## Adjustment of the formation energy of Si5Sn3 (Pm) by variation of the share of Sn replaced by Ge

This page records a search for the share of Sn replaced by Ge that gives Si5Sn3 (Pm) a formation energy of 0.07 eV/atom, within 0.01 eV/atom. All runs were made with r2SCAN in VASP. Runs can be performed at the following settings only: 0, 33.3, 66.7 and 100 %.

First, 0 % is tried. This gives 0.14 eV/atom. Too high a value was returned by the first run, made at an extreme setting. This left settings on a single side, of which 33.3 % was taken next. It gave 0.11 eV/atom.

The linear estimate from the last two runs is about 78 %. At 66.7 %, the closest setting available, 0.07 eV/atom is obtained. With this, the target of 0.07 eV/atom is met within the tolerance, and the search is ended.